### Looking through point defects in crystals that contain aluminium for a given substitution energy

The question is which of 10 point defects in crystals that contain aluminium has a substitution energy of -0.4 eV, within 0.1 eV. The substitution energy is calculated for one candidate at a time with SevenNet-l3i5 in SevenNet.

The change in volume per atom of each candidate is known from earlier calculations and is listed below.

<table>
<tr><th>candidate</th><th>crystal structure</th><th>defect</th><th>change in volume (%)</th></tr>
<tr><td>YAl3</td><td>P6_3/mmc</td><td>Si-doped, cell of 24 atoms</td><td>-1.2</td></tr>
<tr><td>ScAlBi2O6</td><td>R-3</td><td>Sn-doped, cell of 40 atoms</td><td>-0.4</td></tr>
<tr><td>TiAl</td><td>C2/m</td><td>Nb-doped, cell of 36 atoms</td><td>0.1</td></tr>
<tr><td>Al2Ru</td><td>I4/mmm</td><td>Ir-doped, −0.5% biaxial strain in the (001) plane, cell of 27 atoms</td><td>0.0</td></tr>
<tr><td>AlTlF4</td><td>I4/mcm</td><td>Zn-doped, cell of 24 atoms</td><td>3.5</td></tr>
<tr><td>Al4Ni3Cu</td><td>P4/mmm</td><td>Li-doped, cell of 32 atoms</td><td>1.2</td></tr>
<tr><td>TiAlNi2</td><td>Heusler</td><td>Pb-doped, cell of 32 atoms</td><td>2.1</td></tr>
<tr><td>AlGa3AsN3</td><td>P3m1</td><td>C-doped, cell of 32 atoms</td><td>1.2</td></tr>
<tr><td>Hf2Al3Cu</td><td>R-3m</td><td>Cd-doped, cell of 24 atoms</td><td>1.3</td></tr>
<tr><td>Al6Sb3AsP2</td><td>Cm</td><td>Te-doped, cell of 48 atoms</td><td>1.1</td></tr>
</table>

The choice is guided by earlier results for point defects in crystals that contain aluminium. In these, crystals with a larger change in volume per atom mostly also have a higher substitution energy. I start with Pb-doped TiAlNi2, which gives 2.0 eV. Above target. The next choice is Ir-doped Al2Ru, with a smaller change in volume per atom of 0.0 %, giving -0.4 eV. With this, the crystal that meets the target of -0.4 eV is found, and the search ends.